Calculations with SevenNet-0 in SevenNet are made, candidate by candidate, to find which of 12 crystals that contain lead reaches a shear modulus of 9.49 GPa within 2.00 GPa.

Values of formation energy from earlier calculations are available for all candidates. They are given below.

| candidate | formation energy (eV/atom) |
|---|---|
| TaNbPb2O6 (P4/mmm) | -2.02 |
| ZrTi2Pb3O9 (P4mm) | -2.38 |
| Ca2PbH6 (P-3m1) | -0.27 |
| Cs2HgPbBr6 (P4/mmm) | -1.26 |
| Ba2TiPbO6 (P4/mmm) | -2.40 |
| Ca2PbCl6 (P-3m1) | -2.04 |
| TiPbSeO2 (P4/mmm) | -1.60 |
| CaHf2PbO6 (Amm2) | -2.99 |
| La2ZrPbO6 (R-3) | -2.90 |
| BaPbBr2F2 (R-3m) | -2.17 |
| TiTaPb2O6 (P4/mmm) | -2.24 |
| HgPbTeSe (R3m) | -0.30 |

A trend is known from earlier results for crystals that contain lead: a higher formation energy mostly goes with a lower shear modulus. It is applied here to guide the choice.

Calculation of the first candidate, TaNbPb2O6, yields 53.22 GPa.

As the last value lies above the target, HgPbTeSe, with a higher formation energy of -0.30 eV/atom, follows. It yields 4.84 GPa.

As the last value lies below the target, Cs2HgPbBr6, with a lower formation energy of -1.26 eV/atom, follows. It yields 7.67 GPa.

This crystal is therefore the one sought, and the search ends after three runs.